Which of 9 crystals that contain zinc has a longitudinal speed of sound of 6.98 km/s, within 0.10 km/s? Candidates are calculated one by one with PBE in VASP 6.6.1.

Mean nearest-neighbour distance of the candidates, from earlier calculations:

```
candidate   structure  mean nearest-neighbour distance (Å)
Li4ZnCdCl8      F-43m                                 2.45
ZnCd2SeS2        P3m1                                 2.51
Zn2SeO           Cmmm                                 2.13
Zn3CdSe4        P-43m                                 2.52
Y2ZnPt         P4/mmm                                 3.04
MgZnGe2O6          R3                                 1.92
Zn4Te3Se         P3m1                                 2.60
LaZnSbO        P4/nmm                                 2.58
Mg5ZnS6          Cmmm                                 2.59
```

For crystals that contain zinc, a larger mean nearest-neighbour distance has mostly gone with a lower longitudinal speed of sound in earlier results. That trend steers the selection.

1. First candidate: Y2ZnPt. Longitudinal speed of sound: 3.93 km/s.
2. The result is below target, so Li4ZnCdCl8, with a smaller mean nearest-neighbour distance of 2.45 Å, is next. It gives 4.08 km/s.
3. This lies below the target. A crystal with a smaller mean nearest-neighbour distance is tried next: MgZnGe2O6, at 1.92 Å. The result is 6.97 km/s.

The result is close enough to 6.98 km/s, so this crystal is the one. Search finished.